So here's the problem: for Ge2CO2 (single layer), what biaxial strain in its plane gives a minimum direct gap of 3.707 eV, to within 0.010 eV? We'll work it out with GLLB-SC calculations in GPAW. We took the structures as relaxed with PBEsol and then ran the calculations on them. Runs exist for -3, -1.5, 0, +1.5 and +3 %. Those are the only settings we can pick from.

Starting at +3 %, the result is 3.495 eV. So the opening run was at the edge of the range, and it gave too low a value. There is no room to go further out, which means every remaining candidate is on one side. We take 0 % next and get 3.674 eV. The last step helped but didn't get us there, so we push on to -1.5 %, which gives 3.729 eV. Here we run out of settings. The target, 3.707 eV, falls between the results for -1.5 % and 0 %, which sit next to each other in the list, yet both miss the tolerance. The nearest is -1.5 % with 3.729 eV, and a linear estimate between them puts the target at roughly -0.9 %.

The table below gathers the runs we just walked through, listed in the order they were done.

\begin{tabular}{lr}
\hline
strain (\%) & minimum direct gap (eV) \\
\hline
3 & 3.495 \\
0 & 3.674 \\
-1.5 & 3.729 \\
\hline
\end{tabular}